### In2O3 (Pbcn): adjusting the biaxial strain in the (001) plane to set the band gap

The task is to find the biaxial strain in the (001) plane that gives In2O3 (Pbcn) a band gap of 1.420 eV within 0.006 eV. Each run is an r2SCAN calculation in VASP. The set of possible settings is fixed: 0, +0.5, +1 and +1.5 %.

The first run, at 0 %, gives 1.546 eV. The opening run was at the limit of the settings and gave too high a value. All other settings are therefore on the same side, and +1 % came next. It returned 1.481 eV.

A linear estimate from the last two points puts the target near +1.94 %. The closest setting that can be run is +1.5 %, and it gives 1.422 eV. The value is acceptably close to 1.420 eV, so no further runs are needed.